**A survey of crystals that contain tellurium for a chosen density**

Our goal is a density of 6.185 g/cm³, within 0.100 g/cm³, and the candidates are 12 crystals that contain tellurium. Each is calculated separately with PBE+D3(BJ) using VASP.

Each candidate's mean atomic mass, known beforehand, appears in the table that follows.

| candidate | mean atomic mass (u) |
|---|---|
| Mo2TeSe3 (Pmn2_1) | 92.7 |
| Al2Te3 (P-3m1) | 87.4 |
| Cu2BiSbTe4 (P2_1/m) | 121.0 |
| Ga8Te2Se5S (Pm) | 77.5 |
| WMo3Te4Se4 (P3m1) | 108.2 |
| Zr4Te3S5 (Pm) | 75.7 |
| As2Te2Se (C2/m) | 96.8 |
| PtTe (NiAs type) | 161.3 |
| HfPd2Te4Se2 (P3m1) | 117.7 |
| PdTeS (P3m1) | 88.7 |
| VFeTe2S2 (Cm) | 71.0 |
| Sn4Te3Se5 (Cm) | 104.4 |

Since earlier results for crystals that contain tellurium show that a higher mean atomic mass mostly goes with a higher density, the mean atomic mass of each candidate serves as a guide in choosing which one to try.

Taking PdTeS first, we obtain 7.451 g/cm³. Because the last value is too high, the next candidate should have a lower mean atomic mass. VFeTe2S2, at 71.0 u, is chosen and yields 6.251 g/cm³. This is within the tolerance around the target of 6.185 g/cm³, so the crystal sought has been found.